## Si3Ge (P2/m): setting the density by biaxial strain in the (001) plane

The aim is to find the biaxial strain in the (001) plane at which the density of Si3Ge (P2/m) reaches 3.051 g/cm³, to within 0.006 g/cm³. Calculations with PBEsol in VASP are used for this. The choice of setting is confined to 0, +0.8, +1.6 and +2.4 %.

First run: 3.158 g/cm³ at 0 %. Because stretching a crystal usually lowers its density, a value that is too high points towards +1.6 %. That setting yields 3.084 g/cm³. From the last two runs, a linear estimate places the target at roughly +2.31 %. The run at +2.4 %, the nearest setting, yields 3.047 g/cm³. The search ends at +2.4 %: 3.047 g/cm³, within tolerance, after three runs.